The aim is to find the pressure at which the density of KTaS3 (R3m) equals 5.09 g/cm³, within a tolerance of 0.02 g/cm³. The calculations use PBEsol in Quantum ESPRESSO. The set of settings at which calculations were possible is limited to 0, 2, 4, 6 and 8 GPa.

Calculated at 0 GPa, the value is 4.66 g/cm³.

At this stage the result is too low. It is known that pressure raises the density, and the search therefore moves to 4 GPa. This setting gives 4.90 g/cm³.

The last two results, joined by a straight line, indicate a setting of about 7.2 GPa. The next run uses the closest available value, 8 GPa, and gives 5.09 g/cm³.

This value meets the target of 5.09 g/cm³ within the tolerance, so no further runs are required.